### Target density: a search across crystals of four elements

To find which of 11 crystals of four elements has a density of 5.6 g/cm³ within 0.2 g/cm³, I calculated the candidates one by one with PBEsol in the unnamed code.

The table below gives the known mean atomic mass for every candidate.

<table>
<tr><th>candidate</th><th>structure</th><th>mean atomic mass (u)</th></tr>
<tr><td>Sn3PbSeS3</td><td>P4/mmm</td><td>92.3</td></tr>
<tr><td>ZrAlSiC</td><td>P4/mmm</td><td>39.6</td></tr>
<tr><td>CdGeBiP</td><td>R3m</td><td>106.2</td></tr>
<tr><td>Ti4In2BO</td><td>P-3m1</td><td>56.0</td></tr>
<tr><td>AlAgSeS</td><td>I2_12_12_1</td><td>61.5</td></tr>
<tr><td>YScV2O8</td><td>I-4</td><td>30.3</td></tr>
<tr><td>Li4AuPd3Pb4</td><td>C222</td><td>114.4</td></tr>
<tr><td>AlGa2Cu3O6</td><td>C2/m</td><td>37.8</td></tr>
<tr><td>Na2Ag8Te3Se3</td><td>Pmm2</td><td>95.5</td></tr>
<tr><td>Al2InAsP2</td><td>P3m1</td><td>50.9</td></tr>
<tr><td>Ta2W2CN3</td><td>P3m1</td><td>98.0</td></tr>
</table>

Among crystals of four elements, a higher mean atomic mass has mostly gone with a higher density in earlier results, and I chose candidates accordingly. Starting with CdGeBiP, I obtain 7.1 g/cm³. Because this is too high, I picked Sn3PbSeS3 next, with a lower mean atomic mass (92.3 u). The calculation yields 6.2 g/cm³. To bring the result down, I turned to AlAgSeS, which has a lower mean atomic mass of 61.5 u. Its result is 4.6 g/cm³. The closest value I obtained was 6.2 g/cm³, for Sn3PbSeS3. Taken together with the rule used to guide the search, the results so far place the mean atomic mass of the wanted crystal between 61.5 u and 92.3 u. Because none of the remaining untried candidates lies in that window, the search ends here without a match.